Problem: at which biaxial strain in the (0001) plane does the minimum direct gap of Sc2GaInO6 (R3) reach 3.05 eV, within 0.01 eV? Calculations with PBE in Quantum ESPRESSO answer this. The set of settings for which results can be obtained is limited to 0, +0.5, +1 and +1.5 %.

First run: 0 %, result 3.11 eV. The first run, made at the end of the available range, gave too high a value. This leaves the settings on one side only. Of these, +0.5 % is next, and it yields 3.08 eV. A straight line through the last two runs reaches the target at about +1.00 %. The nearest available setting is +1 %, which gives 3.04 eV. The tolerance is met, so no further run is needed.